I looked for a Young's modulus of 106 GPa, within 10 GPa, among 10 crystals of space group R-3m. Each candidate was calculated in turn, using MACE-MPA-0 in MACE.

From earlier calculations, the candidates have the following volumes per atom.

```
candidate   volume per atom (Å³)
Hf2BC                      13.39
Ge2SeS                     21.44
Sc2AlGa2N5                 10.17
Cd6Sb3As                   30.74
K2SrC2O6                   15.68
Hg2SeS                     23.26
TiRuSi4                    15.34
ScAl3Cu2O8                 10.29
Co2Ag3                     15.33
Ge3Sn3N8                   11.82
```

Earlier results for crystals of space group R-3m show that those with a larger volume per atom mostly have a lower Young's modulus. I used that to pick the next candidate.

First up was Ge3Sn3N8. The result was 257 GPa. That is too high, so I picked a crystal with a larger volume per atom: Ge2SeS, at 21.44 Å³. It gave 84 GPa. The value was too low, so the next candidate needed a smaller volume per atom. K2SrC2O6 has 15.68 Å³. Its result was 51 GPa. K2SrC2O6 went the wrong way, despite the rule of thumb. Volume per atom clearly isn't the whole story. The search continued. Since the result lies below the target, a crystal with a smaller volume per atom is taken next: Hf2BC, at 13.39 Å³, which gives 309 GPa. A straight line through the last two results puts the target at a volume per atom of about 15.19 Å³. Of those left, Co2Ag3 comes nearest, at 15.33 Å³. It gave 109 GPa. The answer is Co2Ag3, with 109 GPa. I needed five runs in total.